Adjusting biaxial strain in the (100) plane to reach a target density for GaIn2Bi3 (C222)

This search looks for the biaxial strain in the (100) plane at which the density of GaIn2Bi3 (C222) equals 8.975 g/cm³ within 0.020 g/cm³. Each run is a PBEsol calculation in Quantum ESPRESSO. Calculations can be run at -1.6, -0.8, 0, +0.8 and +1.6 %, but not at values in between or beyond these.

The run at +0.8 % comes first and gives 9.064 g/cm³. At this point the result was too high. It is known that stretching a crystal usually lowers its density, so the next run used +1.6 % and gave 8.976 g/cm³. The search is complete after two runs, as the result falls within the tolerance.